# Finding the strain along [010] under uniaxial stress at which ZrTiPb2O6 (Amm2) reaches a given transverse strain

In this exercise we look for the strain along [010] under uniaxial stress at which ZrTiPb2O6 (Amm2) has a transverse strain of 1.7 %, within 0.1 %. The calculations are done with PET-OMat-S in UPET. We are restricted to the settings -2, -1, +1 and +2 %, and no other runs can be performed.

We begin at +1 % and obtain -0.6 %. At this stage the value is too low. It is known that a crystal that is stretched in one direction usually shrinks across it, and so the setting -1 % should bring the value closer to the target. The run gives 0.7 %.

The straight line through the two latest runs meets the target at about -2.5 %. Taking the nearest available setting, -2 %, we find 1.7 %. Since this is close enough to the target of 1.7 %, no further runs are needed.